Exercise: adjusting the biaxial strain in the (001) plane to set the minimum optical phonon frequency of Sn (diamond)

Using the unnamed code with PBEsol, we search for the biaxial strain in the (001) plane at which the minimum optical phonon frequency of Sn (diamond) equals 190 cm⁻¹ within 1 cm⁻¹. Calculations are possible at -3, -1.5, +1.5 and +3 %, but not at any setting in between.

We start at -1.5 %, which gives 185 cm⁻¹.

That value is too low, but a single run does not show in which direction to move. A second run at -3 % gives 189 cm⁻¹. This is within the tolerance, so the search stops here.